**Which pressure gives the target lattice parameter a in NaAs (P2_12_12_1)**

For NaAs (P2_12_12_1), the lattice parameter a is to be brought to 5.650 Å within 0.009 Å by choosing the pressure. Runs use LDA in SIESTA 5.4.2. The available settings are 0, 1, 2, 3 and 4 GPa, and no others.

The first run, at 0 GPa, gives 5.833 Å. So far the result is too high. It is known that pressure usually shortens the lattice parameters. The search therefore moves to 1 GPa, which gives 5.777 Å. A straight line through the two latest points meets the target at roughly 3.3 GPa. Next is 3 GPa, the nearest available, giving 5.684 Å. The last two runs, joined by a straight line, point to about 3.7 GPa. The run is made at 4 GPa, the nearest setting, and gives 5.649 Å. This lies close enough to the target of 5.650 Å, and the search stops after four runs.